The question is at which pressure the density of In2Ag (I4/mmm) reaches 8.271 g/cm³, within 0.020 g/cm³. Calculations with PBE in GPAW 26.7.0 answer it. The available runs are limited to 0, 0.5, 1, 1.5 and 2 GPa.

At 0 GPa, the first run gives 8.063 g/cm³. The result so far is too low. Since pressure raises the density, the next setting is 0.5 GPa. It gives 8.147 g/cm³. The result moved the right way, not far enough. The search goes on to 1 GPa, which gives 8.229 g/cm³. The direction was right, but the step was too small. A run further on, at 1.5 GPa, gives 8.305 g/cm³. Between 1 GPa and 1.5 GPa there is no further setting. The target of 8.271 g/cm³ falls between their results, but neither lies within the tolerance. So the search stops here. The closer one is 1.5 GPa, giving 8.305 g/cm³. A linear estimate places the target at about 1.28 GPa.

The table that follows summarises the runs. Their order is the order of calculation.

```
pressure (GPa),density (g/cm³)
0,8.063
0.5,8.147
1,8.229
1.5,8.305
```